This page tracks a search: what biaxial strain in the (001) plane brings the mean nearest-neighbour distance of Na2Re2AsP (P4mm) to 2.6439 Å, to within 0.0020 Å? The calculations use PBE in VASP. We can run the calculations only at -1.5, 0, +1.5 and +3 %.

At -1.5 %, the first calculation yields 2.6267 Å. With the value too low, we turn to 0 %, because stretching a crystal usually moves its atoms apart. This run gives 2.6429 Å. The result falls within the tolerance, and we stop after two runs.